We are looking for a crystal among 13 crystals of space group P4/mmm whose density is 2.11 g/cm³, give or take 0.40 g/cm³. Each candidate is calculated separately with PBE in VASP 6.6.1. The following table gives the known mean atomic mass for each candidate.

| candidate | mean atomic mass (u) |
|---|---|
| RbRuB2 | 52.04 |
| Pb | 207.20 |
| Ho4S | 138.36 |
| NiPt5 | 172.35 |
| HfTeSe5 | 100.14 |
| DyBe2F2 | 43.70 |
| Cd4SeS3 | 78.10 |
| Sr3Os | 113.27 |
| Si5Cl | 29.31 |
| MgTeF6 | 33.24 |
| GaSeF | 55.90 |
| PrOs4B | 152.11 |
| Ge3P4 | 48.83 |

Earlier results for crystals of space group P4/mmm show that those with a higher mean atomic mass mostly have a higher density. We use this to guide the choice.

The first candidate is GaSeF, and its density comes out as 4.22 g/cm³.

Since the result is too high, the next candidate should have a lower mean atomic mass. We take Si5Cl (29.31 u) and get 2.25 g/cm³.

This is the one we were looking for, found after two runs.